We want the minimum direct gap of LuPO4 (I4_1/amd) to be 6.4 eV, within 0.1 eV. The question is which pressure gives this. Calculations with PBE in GPAW answer it. A calculation is possible at 0, 3, 6 and 12 GPa, but at no other setting.

Start with 0 GPa. The calculation returns 5.7 eV. Step 2. The value from the first run is too low. That run used an end setting, so all remaining settings lie on one side of it. We take 3 GPa next. The result is 5.9 eV. Draw a straight line through the last two results. It meets the target near 10.5 GPa. We run at 12 GPa, the closest setting. The result is 6.3 eV. This is within the tolerance, so the search ends.

We now collect the runs in one table. They appear in the order in which they were made.

```
pressure (GPa)  minimum direct gap (eV)
0                                   5.7
3                                   5.9
12                                  6.3
```